Search among crystals of space group P-6m2 for a target Debye temperature

The aim was to find, among 8 crystals of space group P-6m2, one whose Debye temperature is 295.25 K to within 20.00 K. I used PBEsol in the unnamed code and calculated one candidate at a time.

I start from the volumes per atom obtained in earlier calculations, which the table below gives for each candidate.

| candidate | volume per atom (Å³) |
|---|---|
| Mo2SbAs | 17.43 |
| LaSc7 | 24.85 |
| TaWCN | 10.53 |
| NbRuMoC | 13.06 |
| BaAs | 34.82 |
| Zr2Mo3N5 | 10.69 |
| TaVCN | 11.39 |
| InAg2Au | 18.18 |

I relied on a trend seen in earlier results for crystals of space group P-6m2: where the volume per atom is larger, the Debye temperature mostly falls.

The first candidate is Zr2Mo3N5, and its Debye temperature comes out as 669.14 K.

Too high, so I looked for a larger volume per atom and took BaAs (34.82 Å³). The result is 184.01 K.

Too low, so I looked for a smaller volume per atom and took LaSc7 (24.85 Å³). The result is 306.44 K.

I therefore take this crystal as the answer to the search, after three runs in total.